Among 8 crystals with the rock-salt structure, one with a density of 0.866 g/cm³ (tolerance 0.100 g/cm³) is sought. Each candidate is calculated separately, PET-OMAD-S in UPET.

Candidates with their known mean atomic mass:

```
candidate  mean atomic mass (u)
AgI                         117
NbSi                         60
SiSn                         73
LiH                           4
BaS                          85
SiGe                         50
SiPb                        118
AgF                          63
```

For crystals with the rock-salt structure, earlier results link mean atomic mass and density: where the mean atomic mass is higher, the density is mostly higher as well. This sets the order of the search.

Run 1, SiSn: 5.628 g/cm³.

The result is too high. Moving to a lower mean atomic mass, LiH at 4 u gives 0.846 g/cm³.

This crystal meets the target within the tolerance. The search stops here.